Our target is a minimum direct gap of 2.783 eV for Al6AsP5 (P-4m2), within 0.004 eV, and the setting to vary is the pressure. Each run is a PBE0@PBE calculation in GPAW 26.7.0. The structures used here come from an earlier relaxation with PBEsol, a different method from the one used for the values. The choice is limited, as the calculations can be carried out only at 0, 1, 2, 3 and 4 GPa.

We begin at 0 GPa, which yields 2.843 eV. The search began at an extreme setting, and the result came out too high. That leaves settings on one side only. Trying 1 GPa next gives 2.822 eV. The linear estimate from the two latest runs is about 2.9 GPa. Running at 3 GPa, the nearest possible setting, gives 2.781 eV. That settles it: 3 GPa gives 2.781 eV, close enough to 2.783 eV, after three runs.

The table that follows brings together every run mentioned so far, in the order in which it was made.

```
pressure (GPa)  minimum direct gap (eV)
0                                 2.843
1                                 2.822
3                                 2.781
```